Among 13 crystals of two elements, the one with a minimum direct gap of 1.96 eV is to be found, to within 0.20 eV. The candidates are calculated one at a time in VASP with r2SCAN. The crystal structures used here had been relaxed beforehand with a different method, PBEsol. Each candidate has a known mean atomic mass, and these values are listed in the following table.

| candidate | structure | mean atomic mass (u) |
|---|---|---|
| Te2Se | C2 | 111.39 |
| Si9Ge | Cm | 32.54 |
| ZnS | P6_3mc | 48.72 |
| SiGe9 | R3m | 68.18 |
| TiO2 | fluorite | 26.62 |
| In4Se3 | Pnnm | 99.46 |
| Na3P | P6_3/mmc | 24.99 |
| GeO2 | C2/c | 34.88 |
| Si3Ge | P-3m1 | 39.22 |
| BeO | wurtzite | 12.51 |
| CaI2 | Pnnm | 97.96 |
| MgCl2 | P6_3/mmc | 31.74 |
| Sc2O3 | Ia-3 | 27.58 |

The choice of candidates can be guided by earlier results for crystals of two elements. In those, the minimum direct gap was mostly smaller when the mean atomic mass was higher.

First, GeO2 is calculated, and a value of 3.61 eV is found. A higher mean atomic mass should bring the value down, so ZnS is chosen, with 48.72 u. Its result is 2.85 eV. If a straight line is drawn through the last two results, the target is expected at a mean atomic mass of about 64.93 u. The closest candidate left is SiGe9 (68.18 u), for which 0.56 eV is obtained. Here a search is seen to end without a result. The guiding rule and the values obtained so far suggest that the wanted mean atomic mass lies between 48.72 u and 68.18 u. However, no remaining candidate has a mean atomic mass in this window, so no further run is made. The closest value, 2.85 eV, belongs to ZnS.